We look for the biaxial strain in the (001) plane at which the strain normal to the plane of Sc2SiGeO7 (Cm) reaches 2.3 % within 0.3 %, and answer this with rigid-ion Morse calculations in LAMMPS. Calculations are possible at -3, -1.5, +1.5 and +3 % and at no intermediate or further settings.

The first run, at +3 %, gives -2.7 %. The value so far is too low. Since a crystal that is stretched in a plane usually gets thinner across it, the next run moves to +1.5 %, which gives -1.4 %. The last two runs, joined by a straight line, point to about -2.8 %. At -3 %, the nearest available setting, the result is 2.9 %. The target lies between the results at -3 % and +1.5 %, so we try -1.5 %, which lies between them, and obtain 1.4 %. Neither -3 % nor -1.5 % gives a result within the tolerance, although the target of 2.3 % lies between them and no setting exists in between. The nearest result belongs to -3 %, with 2.9 %, and a straight line through both results meets the target at approximately -2.4 %.

For reference, the table below collects every run from the preceding paragraphs in chronological order.

| strain (%) | normal strain (%) |
|---|---|
| 3 | -2.7 |
| 1.5 | -1.4 |
| -3 | 2.9 |
| -1.5 | 1.4 |